Goal: find the volume per atom at which In (Pm-3m) has a pressure of 0.1 GPa (±0.4 GPa). All runs used LDA in the unnamed plane-wave code. Runs are only available at 24.139, 25.188, 26.216, 27.287, 28.336 and 29.386 Å³.

A first run at 24.139 Å³ gives 4.8 GPa.
A smaller volume means a higher pressure. With the current value too high, that points to 25.188 Å³, and the run there gives 2.1 GPa.
Drawing a straight line through the last two results gives about 26.0 Å³. At 26.216 Å³, the closest setting, the result is 0.0 GPa.
Close enough to 0.1 GPa, so that ends the search after three runs.